## KHS (Pmc2_1): refractive index at 589 nm controlled by share of K replaced by Na

Question: at which share of K replaced by Na does the refractive index at 589 nm of KHS (Pmc2_1) reach 1.51, within 0.01? Calculations with PBEsol (shifted to the evGW0@r2SCAN gap) in VASP 6.6.1 answer it. The accessible settings are limited to 0, 25, 75 and 100 %.

Starting at 0 %, the result is 1.49.

With the first run at the edge of the range already too low, the remaining candidates all lie on one side. The next is 75 %, with 1.56.

Drawing a straight line through the last two results puts the target near 21 %. The run at 25 %, the nearest setting, gives 1.52.

That is within the tolerance. The search stops here, after three runs.